The task is to find which of 8 crystals of three elements has a mean nearest-neighbour distance of 2.58 Å, within 0.03 Å. We calculate the mean nearest-neighbour distance one candidate at a time with PBEsol in Quantum ESPRESSO.

The following table gives the mean atomic mass of every candidate.

| candidate | structure | mean atomic mass (u) |
|---|---|---|
| Co3Cu3Sb2 | P4mm | 76.4 |
| Cs4ICl3 | Im-3m | 95.6 |
| MgCd2F6 | P-3m1 | 40.3 |
| Sr3Nb2S7 | C2/m | 56.1 |
| CdSnS2 | R-3m | 73.8 |
| Sc2Ti2O7 | C2/m | 27.1 |
| KFeF3 | P4/mmm | 30.4 |
| Zn4SO3 | P3m1 | 42.7 |

Among crystals of three elements, those with a higher mean atomic mass mostly have a larger mean nearest-neighbour distance, according to earlier results. We use this to choose the next candidate.

The first candidate is Sc2Ti2O7, with a mean nearest-neighbour distance of 1.87 Å. The value undershoots, so we select Sr3Nb2S7, whose mean atomic mass of 56.1 u is higher. This gives 2.56 Å. This crystal satisfies the target of 2.58 Å within the tolerance, and the search closes after two runs.